This memo describes a search for the pressure at which Hf2Ag (I4/mmm) has a maximum zone-centre phonon frequency without LO shift of 161.2 cm⁻¹, with a tolerance of 2.0 cm⁻¹. The calculations use MACE-MPA-0 in MACE. Only the following settings can be evaluated: 0, 1.5, 3 and 6 GPa.

At 6 GPa, the initial run gives 164.7 cm⁻¹.

The first run used the setting at one end of the available range, and its result was too high. Only settings on one side therefore remain, and the next run uses 3 GPa. It gives 156.0 cm⁻¹. The target of 161.2 cm⁻¹ lies between the results for the neighbouring settings 3 GPa and 6 GPa, but neither result is within the tolerance. The closest is 6 GPa, with 164.7 cm⁻¹. A straight line between the two results reaches the target at about 4.8 GPa.